Search over thickness of a film with (010) faces for a given ionisation energy of AlGa3As2P2 (Cm)

Aim: find the thickness of a film with (010) faces at which the ionisation energy of AlGa3As2P2 (Cm) reaches 5.522 eV, within 0.010 eV. Calculations with r2SCAN in VASP 6.6.1 answer this. The available settings are 3.9, 5.9, 7.9 and 9.8 Å. No other setting can be run.

Start at 3.9 Å. The run gives 5.758 eV. The first run used a setting at one end of the range. Its value was too high. Only settings on one side remain. The next run uses 5.9 Å. It gives 5.548 eV. Right direction, too short a step. Next run further on, at 9.8 Å: 5.470 eV. The results at 5.9 Å and 9.8 Å bracket the target. So 7.9 Å is next. Result: 5.517 eV. The target 5.522 eV is met within the tolerance. The search ends here.